**Finding the biaxial strain in the (001) plane that gives KLaSn2O6 (P4/mmm) a desired volume per atom**

We want to find the biaxial strain in the (001) plane at which KLaSn2O6 (P4/mmm) has a volume per atom of 14.21 Å³, to within 0.02 Å³, using PET-OMat-S calculations in UPET. Calculations are available only at the following settings: 0, +0.8, +1.6 and +2.4 %.

At 0 %, the first run gives 13.89 Å³. The value so far is too low. Since stretching a crystal usually gives it more volume, the next setting to try is +0.8 %, which gives 14.05 Å³. Following a straight line through the previous two results leads to about +1.60 %, so the next run is at +1.6 %. It gives 14.21 Å³. This is within the tolerance, so the search ends here after three runs.